**Matching a required maximum zone-centre phonon frequency without LO shift within a set of crystals that contain tin**

One candidate at a time, AM05 calculations in SIESTA 5.4.2 give the maximum zone-centre phonon frequency without LO shift of 14 crystals that contain tin, until one reaches 181 cm⁻¹ within 30 cm⁻¹.

Earlier calculations give the mean nearest-neighbour distance of each candidate, listed below.

```
candidate    structure  mean nearest-neighbour distance (Å)
VSnS4             Cmmm                                 2.39
MgSnN2             R3m                                 2.07
GeSn       zinc blende                                 2.67
ZnSnO3          I4/mcm                                 2.08
SnSiO4           F-43m                                 1.68
SnClF           P4/nmm                                 2.67
MgSn2As2          R-3m                                 2.79
CaSn2PbO6       P4/mmm                                 2.21
ZnCdSn2O4       P4/mmm                                 2.39
ZnSnN2             R3m                                 2.05
Sn5Te4S         I4/mmm                                 3.04
SiSn             P-3m1                                 2.54
GeSnO4            Cmmm                                 1.95
Zn3SnO4           P3m1                                 2.02
```

In crystals that contain tin, the maximum zone-centre phonon frequency without LO shift is mostly lower when the mean nearest-neighbour distance is larger, as earlier results show. The search uses this trend to pick candidates.

Calculation of ZnCdSn2O4 comes first and gives 284 cm⁻¹. With the value too high, SiSn follows, with a larger mean nearest-neighbour distance of 2.54 Å. It yields 456 cm⁻¹. Contrary to the rule of thumb, SiSn lies further from the target, which shows that mean nearest-neighbour distance alone does not decide. The search goes on. With the value too high, MgSn2As2 follows, with a larger mean nearest-neighbour distance of 2.79 Å. It yields 208 cm⁻¹. This crystal is the one that was looked for, and the search ends after three runs.